Tuning the pressure of BP (zinc blende) by isotropic strain

The aim is to find the isotropic strain at which the pressure of BP (zinc blende) reaches 18 GPa, within 1 GPa. This is determined from PBE calculations in the unnamed plane-wave code. The available settings are limited to -3.43, -2.49, -1.87, +2.15 and +4.57 %.

At -2.49 %, the first calculation gives 14 GPa. The value so far is too low. Since compressing the lattice raises the pressure, the next setting is -3.43 %, which gives 21 GPa. The search ends without a setting inside the tolerance. Of the two neighbours -3.43 % and -2.49 %, which bracket 18 GPa, the closer result comes from -3.43 %, with 21 GPa. Interpolating linearly between them gives about -3.03 %.